The question is this. At what biaxial strain in the (100) plane does the density of ScAlN2 (P4/mmm) reach 4.038 g/cm³, within 0.010 g/cm³? We answer it with r2SCAN calculations in GPAW 26.7.0. Bear in mind that the runs are limited to -1.5, 0, +1.5 and +3 %.

A first calculation at +3 % gives 3.937 g/cm³. The current value is too low. It is known that stretching a crystal usually lowers its density. This points towards 0 %, which gives 4.135 g/cm³.

On a straight line through the last two results, the target lies at about +1.5 %. At +1.5 %, the nearest available setting, we get 4.035 g/cm³. That is close enough to 4.038 g/cm³. The search stops after three runs.